To find the strain along [1-100] under uniaxial stress at which the mean nearest-neighbour distance of HfSeS (R3m) is 2.5998 Å, within 0.0002 Å, I ran a series of calculations with PET-OMat-S+D3(BJ) in UPET 0.3.1. Runs are possible only at -2.4, -1.2, 0, +1.2 and +2.4 %, so that is the set of settings to choose from.

At 0 %, the first calculation came out at 2.5992 Å.

The value so far was too low, and since stretching a crystal usually moves its atoms apart, the next setting had to lie on the side that corrects this. I chose +1.2 %, which gave 2.5998 Å. Since this lies within the tolerance, the search was complete after two runs.